### Setting the biaxial strain in the (110) plane to obtain a given minimum direct gap for ZnS (zinc blende)

The aim is to find the biaxial strain in the (110) plane that brings the minimum direct gap of ZnS (zinc blende) to 3.299 eV within 0.010 eV. We calculate this with HSE06@PBE in GPAW 26.7.0. Before these calculations, the crystal structures are relaxed with PBEsol. We compute this quantity only at -1.5, -0.75, 0, +0.75 and +1.5 %.

We start at -1.5 % and obtain 3.410 eV.
The search starts at one end of the range, where the value turns out too high. The remaining settings all lie on one side, and the run with 0 % returns 3.395 eV.
We continue in the same direction to +1.5 %, because the last step did not go far enough, and obtain 3.190 eV.
The straight line through the two most recent points crosses the target at roughly +0.70 %. Running at +0.75 %, as close as the settings allow, gives 3.296 eV.
This result lies within the tolerance, and the search ends.

The runs appear below in the sequence in which we performed them.

| strain (%) | minimum direct gap (eV) |
|---|---|
| -1.5 | 3.410 |
| 0 | 3.395 |
| 1.5 | 3.190 |
| 0.75 | 3.296 |